Among 8 crystals that contain carbon, a crystal with a density of 12.191 g/cm³, within 0.300 g/cm³, is sought. Candidates are calculated one after another with PBEsol, using ABINIT. Values of mean atomic mass, already available for each candidate, are as follows.

\begin{tabular}{lrr}
\hline
candidate & structure & mean atomic mass (u) \\
\hline
TiSiC2 & P3m1 & 24.99 \\
Hf3TiC4 & Pmmm & 78.92 \\
TaNb2WC4 & P4/mmm & 74.83 \\
Sc2CO & P-6m2 & 29.48 \\
Zr5C2N3 & P-6m2 & 52.22 \\
TiTaC2 & R-3m & 63.21 \\
TiTa3C4 & P4/mmm & 79.85 \\
ZrVCN & R3m & 42.05 \\
\hline
\end{tabular}

Earlier results for crystals that contain carbon show that those with a higher mean atomic mass mostly have a higher density. This guides the choice of candidates.

The first calculation concerns ZrVCN. Its density comes out at 6.718 g/cm³. To bring the result up, a candidate with a higher mean atomic mass is needed. The next calculation is for TaNb2WC4, with a mean atomic mass of 74.83 u, and gives 11.514 g/cm³. From the last two results, a straight line gives a mean atomic mass of about 79.46 u as the estimate for the target. The candidate closest to it among those remaining is TiTa3C4 (79.85 u), for which the calculation gives 12.374 g/cm³. This lies within the tolerance, and the crystal is accordingly the one being looked for.